Which of the crystals of space group P-6m2 has the wanted maximum zone-centre phonon frequency without LO shift

The target is a maximum zone-centre phonon frequency without LO shift of 244.1 cm⁻¹, within 8.0 cm⁻¹, and the candidates are 13 crystals of space group P-6m2. Calculations with PBE+D3(BJ) in the unnamed plane-wave code are run for one of them at a time. Before choosing, we list the volume per atom of each candidate, which earlier calculations have already provided.

| candidate | volume per atom (Å³) |
|---|---|
| GaTlTeSe | 30.48 |
| AlB5As6 | 19.03 |
| WMoTe4 | 24.23 |
| Nb2Se3S | 20.64 |
| ReMo3S8 | 17.17 |
| GaInSeS | 25.28 |
| WTeSe | 21.96 |
| NaGaTeSe | 29.67 |
| GaTlSeS | 25.95 |
| TiMoS4 | 17.78 |
| Re2Se3S | 18.32 |
| W2Se3S | 19.21 |
| Ga2TeSe | 27.28 |

For crystals of space group P-6m2, earlier results suggest that where the volume per atom is larger, the maximum zone-centre phonon frequency without LO shift is mostly lower. That points us toward the next candidate. The search begins with Nb2Se3S, whose maximum zone-centre phonon frequency without LO shift turns out to be 363.1 cm⁻¹. We are above the target, so we move to a larger volume per atom and take GaInSeS (25.28 Å³). The result is 315.9 cm⁻¹. That is too high, so we turn to a crystal with a larger volume per atom: GaTlSeS, whose volume per atom is 25.95 Å³. It gives 305.4 cm⁻¹. The result exceeds the target. Next comes Ga2TeSe, with a larger volume per atom of 27.28 Å³, and it gives 291.9 cm⁻¹. Since the value is too high, we pick a candidate with a larger volume per atom. That is NaGaTeSe, at 29.67 Å³, which yields 242.8 cm⁻¹. So this is the crystal in question, and no further candidates need to be checked.